We want to find the pressure that brings the minimum direct gap of CaSnB2O6 (R-3) to 4.3 eV, with a tolerance of 0.1 eV, using optB88-vdW calculations in CP2K. In this exercise the calculations can be carried out only at the settings 0, 3, 6 and 12 GPa, so the answer must be chosen from among these values.

At 0 GPa, the starting point, the result is 4.0 eV. With the first setting taken from one end of the range, the value it gives is too low, and so the search can only continue in one direction. Moving on to 3 GPa, we obtain 4.1 eV.

We are closer but not yet there, so we continue in the same direction to 6 GPa, where we find 4.3 eV. That is close enough to 4.3 eV to meet the tolerance, and the search is therefore finished.